Which of 10 crystals of three elements has a Debye temperature of 561.7 K, within 20.0 K? We calculate the Debye temperature with SevenNet-0+D3(BJ) in SevenNet 0.13.0, one candidate at a time. Earlier calculations supply the mean nearest-neighbour distances listed here for all candidates.

```json
[
  {"candidate": "Ru4SiGe3", "structure": "R3", "mean nearest-neighbour distance (Å)": 2.43},
  {"candidate": "AlGa4N5", "structure": "R3m", "mean nearest-neighbour distance (Å)": 1.93},
  {"candidate": "LiLuF4", "structure": "P2/c", "mean nearest-neighbour distance (Å)": 1.97},
  {"candidate": "ScInO3", "structure": "R3m", "mean nearest-neighbour distance (Å)": 2.09},
  {"candidate": "SiGe5N8", "structure": "F-43m", "mean nearest-neighbour distance (Å)": 1.89},
  {"candidate": "Si5SnN8", "structure": "F-43m", "mean nearest-neighbour distance (Å)": 1.87},
  {"candidate": "ZrCdO3", "structure": "R3c", "mean nearest-neighbour distance (Å)": 2.11},
  {"candidate": "Mg5SeS4", "structure": "Imm2", "mean nearest-neighbour distance (Å)": 2.45},
  {"candidate": "Sc2InN3", "structure": "Immm", "mean nearest-neighbour distance (Å)": 2.24},
  {"candidate": "Sc3AlO6", "structure": "R3", "mean nearest-neighbour distance (Å)": 1.98}
]
```

The choice follows a trend seen in earlier results for crystals of three elements. Those with a larger mean nearest-neighbour distance mostly have a lower Debye temperature.

The first calculation treats Ru4SiGe3 and yields 285.6 K.

Since the value is too low, we choose ZrCdO3, whose mean nearest-neighbour distance is smaller at 2.11 Å. Its result is 437.7 K.

That is too low, so the next candidate has a smaller mean nearest-neighbour distance: Sc3AlO6, at 1.98 Å. It gives 699.8 K.

From a straight line through the last two points, the target falls at a mean nearest-neighbour distance of about 2.05 Å. We take ScInO3 (2.09 Å), the nearest one left, and get 450.0 K.

The search ends without a match. The results so far and the search rule place the wanted crystal at a mean nearest-neighbour distance between 1.98 Å and 2.09 Å, but no untried candidate falls in that range. The closest result is that of ScInO3, at 450.0 K.